Which of the crystals that contain tin has the wanted band gap

Among 12 crystals that contain tin, we search for a band gap of 0.778 eV, with a tolerance of 0.080 eV. The band gap is calculated for one candidate after another, with PBEsol in GPAW. For each candidate, the mean nearest-neighbour distance is already known from earlier calculations. The table shows these values.

| candidate | structure | mean nearest-neighbour distance (Å) |
|---|---|---|
| SrSnO3 | R-3 | 2.14 |
| BaTi2SnO6 | Amm2 | 1.99 |
| NiSn | R-3m | 2.63 |
| Na6ZnSn2 | C2/m | 2.97 |
| Li2CuSn | F-43m | 2.70 |
| Ge2SnPb2C | I-4m2 | 2.50 |
| SnSbClO2 | Cmcm | 2.38 |
| K2Sn2O3 | R-3m | 2.30 |
| SrSnO3 | Imma | 2.14 |
| CsRbSnBr6 | F-43m | 2.88 |
| SnPbSeS | Pmm2 | 2.86 |
| Si2GeSnC4 | Pm | 1.93 |

Earlier results for crystals that contain tin show a trend. Those with a larger mean nearest-neighbour distance mostly have a smaller band gap. I used this to choose the next candidate. Our first candidate is SnPbSeS, with a calculated band gap of 0.000 eV. This is too low. So we pick a crystal with a smaller mean nearest-neighbour distance: Ge2SnPb2C, with 2.50 Å. It gives 0.000 eV. The result is below the target. The next candidate should have a smaller mean nearest-neighbour distance. We choose SrSnO3 (R-3), at 2.14 Å. It gives 2.831 eV. A linear estimate from the last two results gives a mean nearest-neighbour distance of about 2.40 Å. SnSbClO2 is the closest of the remaining candidates, with 2.38 Å. It gives 1.391 eV. After four runs, the search did not find the wanted crystal. Its mean nearest-neighbour distance should lie between 2.38 Å and 2.50 Å, given the search rule and the results so far. We have no untried candidate with a mean nearest-neighbour distance in that range. Of the crystals we tried, SnSbClO2 came closest, with 1.391 eV.